Which of 8 crystals of space group C222 has a formation energy of -0.51 eV/atom, to within 0.02 eV/atom? To answer this, the formation energy is calculated with PBEsol in VASP 6.6.1 for one candidate at a time. The table below lists the volume per atom of each candidate, taken from earlier calculations.

| candidate | volume per atom (Å³) |
|---|---|
| YCoNi3B | 11.9 |
| AgAuPb8 | 28.2 |
| In3SbP2 | 28.2 |
| Ti3VO8 | 11.2 |
| Ti2VGe6 | 15.0 |
| Al5InP6 | 21.2 |
| Nb2Co2NiPtSi4 | 13.2 |
| CdHgAs2P2 | 23.4 |

Earlier results for crystals of space group C222 show that those with a larger volume per atom mostly have a higher formation energy, and this guides the choice of candidates.

The first calculation, for In3SbP2, gives a formation energy of -0.12 eV/atom.

To lower the result, the search moves to a smaller volume per atom, selecting CdHgAs2P2 (23.4 Å³). The value obtained is 0.00 eV/atom.

With CdHgAs2P2, the result moves away from the target, in contrast to what the rule of thumb suggests. Since the volume per atom is clearly not decisive by itself, the search is continued. Since the value exceeds the target, the next candidate should have a smaller volume per atom. The choice falls on Al5InP6 (21.2 Å³), which gives -0.51 eV/atom.

Accordingly, this is the crystal that was looked for, and no further candidates need be examined.